Unnamed-code calculations with PBE guide the search. The target is a mean nearest-neighbour distance of 2.2452 Å for V2Br3Cl3 (single layer), within 0.0100 Å. We vary the share of Cl replaced by F. Our data set gives results at 0, 33.3, 66.7 and 100 % only.

Run one uses 100 % and yields 2.2024 Å. With the first run placed at the extreme end of the range and its result too low, the search could only move in one direction. 66.7 % was therefore tried next, giving 2.2417 Å. This lies within the tolerance of the target, so the search ends.